This search concerns 9 crystals that contain germanium, of which one with a maximum zone-centre phonon frequency without LO shift within 30 cm⁻¹ of 621 cm⁻¹ is to be found. Each candidate is evaluated separately in Quantum ESPRESSO with PBEsol.

For each candidate, the volume per atom has been obtained in earlier calculations. These values are listed here.

| candidate | volume per atom (Å³) |
|---|---|
| Si3GeO8 (P2/m) | 8.2 |
| GeS (R3m) | 19.3 |
| SiGe (P-6m2) | 21.2 |
| GeSnO4 (Cmmm) | 10.8 |
| CaPd2Ge2 (I4/mmm) | 18.4 |
| GePbC2 (P-4m2) | 14.8 |
| Si3Ge3N8 (R3) | 10.4 |
| SiGe3O8 (R-3) | 8.4 |
| GeO2 (I-42d) | 16.1 |

Among crystals that contain germanium, a larger volume per atom has mostly been found together with a lower maximum zone-centre phonon frequency without LO shift in earlier results, and the search is guided accordingly.

CaPd2Ge2 was calculated first and yielded 238 cm⁻¹.

Being below the target, the result points to a smaller volume per atom. For GeSnO4 (volume per atom 10.8 Å³), the calculation gave 775 cm⁻¹.

To bring the value down, the search moved to a larger volume per atom: GePbC2, with 14.8 Å³, gave 633 cm⁻¹.

The target of 621 cm⁻¹ is thereby met within the tolerance, and this crystal is identified as the one sought.